## Target lattice parameter c for ThAu2 (P6/mmm): scan of share of Au replaced by Co

Sought: the share of Au replaced by Co at which ThAu2 (P6/mmm) has a lattice parameter c of 3.555 Å, within 0.030 Å. Calculations with PET-OMat-S in UPET 0.3.1. Of all settings, only 0, 25, 50 and 75 % can be used for runs.

At 50 %: 3.842 Å. Too high. One run does not show which way to go, so a second run at 25 %: 3.555 Å. That matches 3.555 Å within tolerance, and the search stops here, after two runs.